To find the strain along [100] under uniaxial stress that brings the density of W3MoS8 (Imm2) to 7.298 g/cm³ (within 0.009 g/cm³), a series of PBE+D3(BJ) calculations was run in VASP. Runs are available only at -2, -1, 0, +1 and +2 %.

Run 1 was made at 0 % and gave 7.198 g/cm³.

Current result: too low. It is known that stretching a crystal usually lowers its density. That points to −1 %, which gives 7.247 g/cm³.

The next setting comes from a straight line through the last two runs, which hits the target at roughly −2.0 %. Nearest available is −2 %, with 7.297 g/cm³.

That is within tolerance of the target, so the search stops here.

For reference, the runs are tabulated here in the sequence in which they were carried out.

```
strain (%)	density (g/cm³)
0	7.198
-1	7.247
-2	7.297
```